Setting the volume per atom of GaInTeSe (P-3m1) through the choice of biaxial strain in the (0001) plane

Calculations with MACE-MPA-0+D3(BJ) in MACE determine at which biaxial strain in the (0001) plane the volume per atom of GaInTeSe (P-3m1) reaches 30.1 Å³ within 0.1 Å³. Computations were restricted to -1, 0, +1 and +2 %.

A first run at +2 % gives 30.4 Å³.

Because stretching a crystal usually gives it more volume, a value that is too high calls for +1 %. This gives 30.0 Å³.

This is within tolerance of the target, and the search ends.